# Value of the biaxial strain in the (11-20) plane for a chosen in-plane stress in AlGa3In2N6 (P3m1)

Which biaxial strain in the (11-20) plane gives AlGa3In2N6 (P3m1) an in-plane stress of 4.77 GPa, within 0.50 GPa? Runs with PBE in VASP settle the question. Calculations are available only at the following settings: -1.6, -0.8, +0.8 and +1.6 %.

The first run, at +0.8 %, gives 2.44 GPa. The value so far is too low. Since more stretching needs more tensile stress, the next run uses +1.6 %, which gives 4.83 GPa. This is within the tolerance, which ends the search after two runs.